# Adjusting share of Cu replaced by Ag to reach a target lattice parameter b for Cu3AsS4 (I-42m)

Using PET-MAD-S 1.6 in UPET 0.3.1, I search for the share of Cu replaced by Ag that gives Cu3AsS4 (I-42m) a lattice parameter b of 8.1194 Å, with a tolerance of 0.0070 Å. Runs are possible at 0, 33.3, 66.7, 83.3 and 100 %, and at no settings outside this list.

Starting at 0 %, I get 7.4557 Å. Run one was made at the extreme setting and fell short of the target. With the remaining settings all on one side, 66.7 % came next. Its result was 8.0989 Å.

The last step went the right way but not far enough, so I run further on at 83.3 %. It gives 8.1219 Å. With that, the target is met and no further runs are needed.